### Finding the biaxial strain in the (11-20) plane that gives CaMgO2 (R-3m) the wanted in-plane stress

For CaMgO2 (R-3m), I'm looking for the biaxial strain in the (11-20) plane that gives an in-plane stress of 2.3 GPa ± 0.5 GPa, using PBE in CP2K. Calculations were possible at -2, -1, +1 and +2 %, and at no other settings.

The first calculation, at +2 %, gives 5.0 GPa.

More stretching needs more tensile stress. Given that the value is too high, +1 % is the sensible next setting, and it gives 2.6 GPa.

Close enough to the target of 2.3 GPa. Done after two runs.